### HgTe (zinc blende): choice of share of Hg replaced by Be for a target Debye temperature

For HgTe (zinc blende), the share of Hg replaced by Be is varied until the Debye temperature comes within 10 K of 133 K. All runs use PBEsol in VASP 6.6.1. Runs are available only at 0, 25, 75 and 100 %.

The search starts at 75 %. The result there is 244 K. The value lies above the target. A second point is needed. At 25 %, the result is 163 K. A linear estimate from the last two runs puts the target near 6 %. The run is made at 0 %, the closest available setting. The result is 137 K. The result of 137 K at 0 % meets the target of 133 K. In total the search needed three runs.

Runs, in the order performed:

```
share replaced (%),elastic Debye temperature (K)
75,244
25,163
0,137
```